# Search over biaxial strain in the (100) plane for a chosen volume per atom of BaCa2Ti3O9 (Cmmm)

Calculations with rigid-ion Morse in LAMMPS are used to find the biaxial strain in the (100) plane at which BaCa2Ti3O9 (Cmmm) has a volume per atom of 11.90 Å³, within 0.02 Å³. Calculations can be performed at 0, +0.5, +1 and +1.5 % only.

The initial run is made at 0 % and gives 11.87 Å³.

It is known that stretching a crystal usually gives it more volume. As the value so far is too low, +1 % is the appropriate next setting. It yields 12.04 Å³.

The target lies between the results at 0 % and +1 %, so the next run is at +0.5 %, between them. It gives 11.95 Å³.

Between 0 % and +0.5 % the result passes the target of 11.90 Å³, but both values stay outside the tolerance and no further setting is available. The best result is 11.87 Å³, at 0 %. A straight line through the two results reaches the target at about +0.19 %.